To find a crystal with an effective hole mass of 0.27 mₑ (within 0.05 mₑ) among 11 crystals that contain silicon, I ran LDA calculations in SIESTA, one candidate after another. I should mention that the crystal structures were relaxed beforehand with r2SCAN, not with the method used here. From earlier calculations, the band gap of each candidate is as follows:

```
candidate     structure  band gap (eV)
SiC                 R3m           1.94
Si2BP             I-42d           0.30
SiO2             rutile           5.50
Si2PN3             P2_1           1.97
Zn2SiO4            Pbam           2.60
SiGe2SnO8          Cmmm           1.63
Zr3Si3N8             R3           2.31
ZrHfSi2O8            P2           3.07
SrHfSi3O9         P-6c2           4.72
MgCdSi2As2P2         C2           1.36
SnSiO4             P321           2.26
```

Among crystals that contain silicon, a larger band gap usually goes with a larger effective hole mass, at least in earlier results. That steered which candidates I picked.

The search began with Zr3Si3N8, giving 1.67 mₑ. Since the result is above the target, I picked Si2BP, whose band gap is smaller, at 0.30 eV. It came out at 0.30 mₑ. So this is the crystal in question, and the search ended after two runs.